# Tuning the volume per atom of Sb2Se3 (Pnma) by biaxial strain in the (100) plane

The task in this entry is to find the biaxial strain in the (100) plane at which the volume per atom of Sb2Se3 (Pnma) comes to 27.19 Å³, with a tolerance of 0.03 Å³. I use MACE-MPA-0+D3(BJ) in MACE 0.3.16. For this question I am restricted to runs at -2.25, -1.5, -0.75 and 0 %.

The first run, at 0 %, gives 27.37 Å³. With the value too high at this point, I use the fact that stretching a crystal usually gives it more volume. Accordingly I run -1.5 % next, which gives 27.02 Å³. A straight line through the last two runs reaches the target at about -0.77 %. The nearest setting available is -0.75 %, which gives 27.19 Å³. This result lies close enough to 27.19 Å³, and the search ends after three runs.